Search for the share of Cl replaced by Br at which HgGeCl6 (single layer) reaches a target band gap

Sought: the share of Cl replaced by Br at which HgGeCl6 (single layer) has a band gap of 2.962 eV, within 0.060 eV. Calculated with HSE06@PBE in GPAW. The crystal structures had been relaxed with PBEsol before these calculations. Runs are possible only at the following settings: 0, 16.7, 50, 83.3 and 100 %.

At 83.3 % the result is 2.546 eV.

Too low. With one run the direction is unknown, so a second run is made at 50 %: 3.003 eV.

That is close enough to the target, so the search stops here.